**Search over the pressure for a target lattice parameter c of HfZnP2 (R3m)**

At which pressure does the lattice parameter c of HfZnP2 (R3m) come to 19.2522 Å, within 0.0200 Å? This is determined with PBE in GPAW. No settings other than 0, 1, 2 and 4 GPa were considered in the runs.

The first calculation, at 0 GPa, results in 19.3677 Å. The result is too high, and pressure usually shortens the lattice parameters. The next setting is therefore 1 GPa, for which 19.2581 Å is obtained. The target is thus met within the tolerance after two runs.